Which of 9 crystals that contain palladium has a Young's modulus of 101 GPa, within 6 GPa, is settled here by calculating the candidates one after another with PET-OMat-S in UPET.

Values of the volume per atom, known from earlier calculations, are collected below for all candidates.

```
candidate  structure  volume per atom (Å³)
CaPd       CsCl type                22.191
Cu2Pd5          C2/m                14.411
MnCoPdPt        Pmmm                13.841
Fe2CoPdB4         Pm                 8.550
Ni3Pd           R-3m                12.086
Ga2Pd3Sb2       C2/m                20.288
FeAgPd6       P4/mmm                15.266
MnFeNi5Pd     P4/mmm                11.822
NiPdSn2       Pmn2_1                18.488
```

Within crystals that contain palladium, earlier results show that the Young's modulus is mostly lower where the volume per atom is larger. This tendency guides the selection. With CaPd as the first candidate, the result is 28 GPa. With the value too low, NiPdSn2 follows, having a smaller volume per atom of 18.488 Å³. It gives 82 GPa. To bring the value up, the next candidate is FeAgPd6, whose volume per atom is smaller at 15.266 Å³. The result is 133 GPa. After three runs, the search ends without a match. Going by the results so far and the rule that guided the search, the wanted crystal should have a volume per atom between 15.266 Å³ and 18.488 Å³, yet none of the untried candidates falls in that range. The closest result was that of NiPdSn2, with 82 GPa.